Crystals that contain gold: selection by mean nearest-neighbour distance

Target: a mean nearest-neighbour distance of 3.03 Å, within 0.02 Å. Candidates: 10 crystals that contain gold. Each is calculated in turn with WC, using GPAW.

Known beforehand is the mean atomic mass of every candidate:

| candidate | mean atomic mass (u) |
|---|---|
| In2Au (antifluorite) | 142.2 |
| Zn2Au (antifluorite) | 109.2 |
| CdAgAuSiSe4 (I-4) | 95.2 |
| AuSn (Cmmm) | 157.8 |
| LuAu (CsCl type) | 186.0 |
| InAu2Pd (P3m1) | 153.8 |
| AuSn (R-3m) | 157.8 |
| Mg6AuPt (P-6m2) | 67.2 |
| Sr2Au2AsP (P-6m2) | 112.5 |
| HfAu2 (I4/mmm) | 190.8 |

In earlier results for crystals that contain gold, mean atomic masses and mean nearest-neighbour distances mostly rise together. A higher mean atomic mass thus suggests a larger mean nearest-neighbour distance.

1. For AuSn (Cmmm), the first candidate, the mean nearest-neighbour distance is 3.00 Å.
2. Too low, so next a crystal with a higher mean atomic mass: LuAu, at 186.0 u. It gives 3.02 Å.

That is the crystal we were looking for, found after two runs.